## Determination of the share of Y replaced by Hf at which YB2 (P6/mmm) attains a prescribed mean nearest-neighbour distance

For YB2 (P6/mmm), the share of Y replaced by Hf is sought at which the mean nearest-neighbour distance amounts to 2.031 Å, with a tolerance of 0.006 Å. Calculations with PBEsol in VASP serve to find it. The settings open to calculation are restricted to 0, 33.3, 66.7 and 100 %.

At 0 %, the first run yields 2.156 Å. A value that is too high was obtained in the first run, which used the end point of the range of settings. The remaining settings all lie on one side of it, and 66.7 % is taken next. It gives 2.059 Å. A linear estimate from the last two runs places the target at about 86 %. The run is therefore made at 100 %, the nearest available setting, and yields 2.035 Å. The deviation from the target of 2.031 Å is within the tolerance, so the search stops here, after three runs in all.